A maximum zone-centre phonon frequency without LO shift of 276.6 cm⁻¹, within 4.0 cm⁻¹, is the target for a search among 13 crystals of space group P3m1. The calculations use PET-MAD-S 1.6+D3(BJ) in UPET 0.3.1, one candidate after another.

The following table lists the volume per atom for every candidate, taken from earlier calculations.

| candidate | volume per atom (Å³) |
|---|---|
| GaInAs2 | 25.2 |
| TiSnSe3S | 23.3 |
| MgCdHgS3 | 24.3 |
| Ga3InSe4 | 25.5 |
| Ga2InSbAs2 | 26.2 |
| Ga4Te2SeS | 26.5 |
| YAgSe2 | 25.9 |
| Hf4SeS7 | 22.7 |
| Hf2Se3S | 24.3 |
| Ca2Zn2SeS3 | 25.4 |
| MgIBr | 30.1 |
| Sn4Se5S3 | 24.8 |
| In3SbAsP | 29.1 |

Among crystals of space group P3m1, a larger volume per atom has mostly gone with a lower maximum zone-centre phonon frequency without LO shift in earlier results, and the search uses this as a guide.

The calculation for MgCdHgS3 comes first and yields 388.0 cm⁻¹. Since the value lies above the target, In3SbAsP is chosen next for its larger volume per atom of 29.1 Å³. It yields 306.3 cm⁻¹. To lower the result, a crystal with a larger volume per atom is taken: MgIBr (30.1 Å³). Its result is 278.5 cm⁻¹. Its result meets the target of 276.6 cm⁻¹ within the tolerance, and the search among the crystals ends.